Search among crystals that contain bismuth for a given effective electron mass

Target for this search: an effective electron mass of 0.978 mₑ, within 0.020 mₑ, among 12 crystals that contain bismuth. The candidates are calculated one by one with LDA in VASP.

The candidates and their band gap, as obtained in earlier calculations, are as follows.

| candidate | structure | band gap (eV) |
|---|---|---|
| Cs2RbBiF6 | Fm-3m | 4.51 |
| LaAl2BiO6 | R32 | 2.75 |
| Li2Bi2Se3S | Imm2 | 0.42 |
| Sr2TaBiO6 | I4/m | 2.48 |
| Li2NbBiO6 | R-3 | 1.61 |
| ScAl2BiO6 | P4/mmm | 1.97 |
| ScAlBi2O6 | R3 | 2.91 |
| HfRhBi | half-Heusler | 0.51 |
| K5AuBiP | P6_3mc | 0.42 |
| Rb2LiBiCl6 | P4/mmm | 1.34 |
| Ba3NaBiO6 | R-3c | 2.06 |
| LiBiO3 | R-3c | 0.79 |

Among crystals that contain bismuth, a larger band gap has in earlier results mostly gone with a larger effective electron mass, and the selection is made accordingly.

First, Li2Bi2Se3S was calculated, giving 0.091 mₑ. As the value is too low, the search moved to a larger band gap, choosing Cs2RbBiF6 (4.51 eV). The calculation gave 0.972 mₑ. This identifies the crystal in question, and no further candidates were examined.